**Dependence of the density of Hf2Se3S (P3m1) on biaxial strain in the (0001) plane**

The aim was to find the biaxial strain in the (0001) plane that brings the density of Hf2Se3S (P3m1) to 7.333 g/cm³, within 0.009 g/cm³. The calculations used PBE+D3(BJ) in the unnamed code. The calculations are limited to -1.5, -1, -0.5 and 0 %.

We started at -1 % and obtained 7.449 g/cm³.

So far the result is too high. It is known that stretching a crystal usually lowers its density. The search therefore moves to 0 %. There the value is 7.329 g/cm³. This run, at 0 %, gave 7.329 g/cm³ and met the target. In total, the search took two runs.